# Determination of the pressure at which ZrWSi2 (Pmmm) attains a specified lattice parameter b

The aim is a lattice parameter b of 3.9568 Å (tolerance 0.0030 Å) for ZrWSi2 (Pmmm), to be reached by adjusting the pressure. All runs are carried out with UPET at the PET-OMat-S level. The available settings are restricted to 0, 3, 6 and 9 GPa.

The initial run is carried out at 0 GPa and gives 3.9966 Å. The current value being too high, the next setting is taken on the side indicated by the fact that pressure usually shortens the lattice parameters. At 3 GPa, 3.9756 Å is found.

The last two runs, joined by a straight line, put the target at roughly 5.7 GPa. The run is made at 6 GPa, the nearest available setting, and gives 3.9550 Å. The result agrees with the target, 3.9568 Å, to within the tolerance. The search is therefore stopped.

In the table below, each run is given in the order in which it was performed.

\begin{tabular}{lr}
\hline
pressure (GPa) & b (Å) \\
\hline
0 & 3.9966 \\
3 & 3.9756 \\
6 & 3.9550 \\
\hline
\end{tabular}